## A search of crystals that contain sulfur by minimum direct gap

Among 11 crystals that contain sulfur, one with a minimum direct gap of 2.6 eV is wanted. Results within 0.1 eV count as a match. The minimum direct gap comes from PBE calculations in FLEUR, done for one candidate after another. Before these calculations, all structures were relaxed with r2SCAN.

Each candidate has a known mean atomic mass. These values are given below.

| candidate | structure | mean atomic mass (u) |
|---|---|---|
| CdS | zinc blende | 72 |
| ZnCdSeS | Pm | 72 |
| Sc2Ge2Te3S2 | Cm | 76 |
| Pb5Se3S2 | C2/m | 134 |
| ZrSO | half-Heusler | 46 |
| InTlS2 | R-3m | 96 |
| K2S | antifluorite | 37 |
| GaCdS2Cl | P2/m | 56 |
| ZnS | wurtzite | 49 |
| BeHgS2 | R3m | 68 |
| Rb4TeS | R-3m | 84 |

We use a trend to guide the search. For crystals that contain sulfur, earlier results link a higher mean atomic mass to a smaller minimum direct gap in most cases.

I started with InTlS2. The calculation gives 1.2 eV. This is too low. The next choice is K2S, which has a lower mean atomic mass of 37 u. Its result is 2.6 eV. The target of 2.6 eV is met within the tolerance. The search over crystals took two runs.